For Mg2ZnCdO4 (P4mm), the goal is a surface energy of 0.638 J/m² within 0.006 J/m², and PBEsol calculations in VASP are used to find the thickness of a film with (110) faces that achieves it. Because the runs could be performed only at 4.4, 6.6, 8.8 and 11 Å, the search for the wanted value is restricted to these settings.

A first calculation at 11 Å gives 0.619 J/m². With the first run at a limit of the range and its value too low, the search could move in one direction only. It turned next to 6.6 Å, and the result was 0.683 J/m².

The results at 6.6 Å and 11 Å enclose the target, so 8.8 Å, between them, is tried next. It yields 0.640 J/m². The value is therefore acceptable, and the search concludes after three runs in total.